# Finding the biaxial strain in the (11-20) plane at which ZnTe (P6_422) reaches the wanted in-plane stress

The question was what biaxial strain in the (11-20) plane brings the in-plane stress of ZnTe (P6_422) to -1.52 GPa, give or take 0.30 GPa. I searched for the answer with r2SCAN in the unnamed plane-wave code. Runs are possible only at -2.4, -1.2, +1.2 and +2.4 %.

The first calculation was at +1.2 %. It came out at 1.24 GPa. The value so far was too high. Since more stretching needs more tensile stress, I knew which side to go to, and the next run at -1.2 % gave -1.32 GPa. Close enough to the target, so I stopped here.